The aim is to find the thickness of a film with (111) faces at which the work function of NiSi2 (fluorite) reaches 4.531 eV, within 0.003 eV. Calculations with PBEsol in GPAW answer this. Each calculation must use one of the settings 6.2, 9.3, 12.4 and 15.6 Å. Settings outside this list are not available.

Starting at 12.4 Å, the calculation returns 4.595 eV. This value is too high. A single run does not show which way to go, so a second run is made at 9.3 Å. It gives 4.537 eV. The last step went the right way but not far enough. The next run is at 6.2 Å, further on. It gives 4.529 eV. With this result, the target of 4.531 eV is met within the tolerance. The search is complete.